Which pressure gives CaHf2PbO6 (P4/mmm) a lattice parameter c of 4.0900 Å, within 0.0020 Å? Runs with PET-MAD-S 1.6 in UPET settle it. Calculations can be done at 0, 1.5, 3 and 6 GPa and at no other setting.

A run at 0 GPa yields 4.1020 Å. The current value is too high. It is known that pressure usually shortens the lattice parameters. This points to 1.5 GPa, and the run there gives 4.0908 Å. Close enough to the target. Search finished after two runs.